Which biaxial strain in the (10-10) plane gives Fe (hcp) the mean nearest-neighbour distance we want?

The task is to find the biaxial strain in the (10-10) plane at which Fe (hcp) has a mean nearest-neighbour distance of 2.4363 Å, within 0.0010 Å. I use SevenNet-0 in SevenNet for the calculations. Runs are available at 0, +0.75, +1.5 and +2.25 % and at no other setting.

At 0 %, the first result is 2.4110 Å.

With the value too low, I look at what we know: stretching a crystal usually moves its atoms apart. This points me to +1.5 %, and that run gives 2.4279 Å.

The linear estimate from the last two runs is about +2.25 %. I use +2.25 %, the nearest available setting, which gives 2.4369 Å.

That is within the tolerance, which ends the search.